At which pressure does the lattice parameter c of SrCoSO (Pmmm) come to 4.3871 Å, within 0.0080 Å? This is determined here with PBE calculations carried out in VASP 6.6.1. Runs can be carried out only at 0, 2, 4 and 6 GPa, so the answer has to be found among these settings.

As a starting point, a run at 4 GPa yields 4.4385 Å. So far the value is too high. Since pressure usually shortens the lattice parameters, the next setting should lie on the side that corrects this, and 6 GPa was chosen. It gave 4.3890 Å. This result lies close enough to the target, so no further runs are needed.